Search over pressure for a given volume per atom in AlCu2Ag (F-43m)

For AlCu2Ag (F-43m), the pressure that gives a volume per atom of 13.795 Å³, within 0.030 Å³, is sought here with PBE in VASP 6.6.1. The accessible settings are limited to 0, 1.5, 3 and 6 GPa, and no intermediate values can be run.

The first run, at 0 GPa, gives 14.139 Å³. Physically, pressure lowers the volume per atom. The value so far being too high, the next run uses 3 GPa and produces 13.804 Å³. This meets the target of 13.795 Å³ within the tolerance, and no further runs are needed after two runs.